Screening crystals that contain gallium for a wanted band gap

Among 10 crystals that contain gallium, we search for one with a band gap of 2.16 eV within 0.10 eV, calculating each candidate separately with B3LYP in the unnamed plane-wave code. The calculations used crystal structures that had been relaxed beforehand with r2SCAN. Each candidate's mean atomic mass is known in advance and is given in the following table.

| candidate | mean atomic mass (u) |
|---|---|
| LiGaS2 (I-42d) | 35 |
| LiGaSe2 (I-42d) | 59 |
| AgGaS2 (P3m1) | 60 |
| Ga2In2As3P (R3m) | 78 |
| AlGa2In2P5 (Cm) | 55 |
| Ga2In2SbAs3 (R3m) | 89 |
| LiGaSeS (I2_12_12_1) | 47 |
| Ga7Sb2As2P3 (R3m) | 70 |
| Al3Ga2AsP4 (R3m) | 42 |
| GaAgO2 (P3m1) | 52 |

Among crystals that contain gallium, a higher mean atomic mass has mostly come with a smaller band gap in earlier results. The search used this to decide which candidate to try.

Starting with LiGaSe2, the calculated band gap is 3.46 eV.

The value lies above the target. The next candidate, Ga7Sb2As2P3, has a higher mean atomic mass of 70 u and gives 0.51 eV.

A linear estimate from the last two results points to a mean atomic mass of about 64 u. The closest remaining candidate is AgGaS2, with 60 u, which gives 2.12 eV.

This crystal is therefore the one the search was looking for.